Calculations with EAM, run in LAMMPS 22 Jul 2025, are used to find the pressure at which AlCu2Ag (R-3m) has a lattice parameter c of 20.3904 Å to within 0.0500 Å. The available settings are limited to 0, 4, 8 and 16 GPa.

First run: 21.4581 Å at 0 GPa. So far the value is too high. It is known that pressure usually shortens the lattice parameters. Accordingly, 4 GPa is tried next and gives 21.0987 Å. The last step helped but did not reach the target. The next run, at 8 GPa, gives 20.8329 Å. Drawing a straight line through the last two results gives about 14.7 GPa, so the next run is at 16 GPa, the nearest setting. It gives 20.4084 Å. That meets the target of 20.3904 Å within the tolerance, and the search stops after four runs.